## Searching among crystals that contain magnesium for a given density

Our goal is a crystal with a density of 10.7 g/cm³, within 0.3 g/cm³, among 11 crystals that contain magnesium. With LDA in VASP, we calculate one candidate at a time until we find one.

The following table shows the known mean atomic mass of all candidates.

```
candidate           mean atomic mass (u)
Li5Mg (P-6m2)                         10
Mg2FeH6 (Fm-3m)                       12
Mg3Zr (Cu3Au type)                    41
MgW (CsCl type)                      104
SrMg (CsCl type)                      56
BaMg2Sb2 (P-3m1)                      86
MgC2 (P4_2/mnm)                       16
MgCd5 (P-62m)                         98
La3Mg (I4/mmm)                       110
CaMg (NiAs type)                      32
CaMg3 (P-6m2)                         28
```

Since earlier results for crystals that contain magnesium show that those with a higher mean atomic mass mostly have a higher density, we let the mean atomic mass guide our choice.

1. Our first choice is BaMg2Sb2. Its density is 4.6 g/cm³.
2. Too low. A crystal with a higher mean atomic mass should bring us closer, so we try MgW with 104 u, which gives 10.8 g/cm³.

This matches the target of 10.7 g/cm³, so the search stops after two runs.